# Searching crystals of space group P-4m2 that contain carbon for a target density

We look for a crystal with a density of 3.26 g/cm³, allowing 0.10 g/cm³, among 10 crystals of space group P-4m2 that contain carbon. One candidate at a time is calculated with PBE in VASP.

The following table gives the known mean atomic mass of every candidate.

| candidate | mean atomic mass (u) |
|---|---|
| Ti2C | 35.91 |
| As2CO3 | 34.98 |
| CdSb2C | 91.99 |
| Al3C2 | 20.99 |
| Pt2C | 134.06 |
| Nb2B3C | 38.38 |
| LaMoC2 | 64.72 |
| ZnSb2C | 80.23 |
| CdP2C | 46.59 |
| C | 12.01 |

Earlier data on crystals of space group P-4m2 that contain carbon show a tendency that helps here. Those with a higher mean atomic mass mostly also have a higher density, and the next candidate is chosen accordingly. We begin with CdSb2C. Its density comes out as 6.11 g/cm³. The value is too high. A lower mean atomic mass should help, so LaMoC2 (64.72 u) is next. Its result is 6.14 g/cm³. Contrary to the rule of thumb, LaMoC2 takes the value further from the target. Clearly the mean atomic mass is not the only factor, and we go on. Since the result lies above the target, we turn to a crystal with a lower mean atomic mass. This is Ti2C, at 35.91 u, and it gives 4.52 g/cm³. A linear estimate from the last two results places the target near a mean atomic mass of 13.50 u. The closest remaining candidate is C, at 12.01 u. It gives 2.63 g/cm³. A linear estimate through the last two results gives a mean atomic mass of about 19.98 u. Next is Al3C2, with 20.99 u, the closest among the remaining candidates. The result is 3.24 g/cm³. This crystal is the one that was looked for, so the search ends here.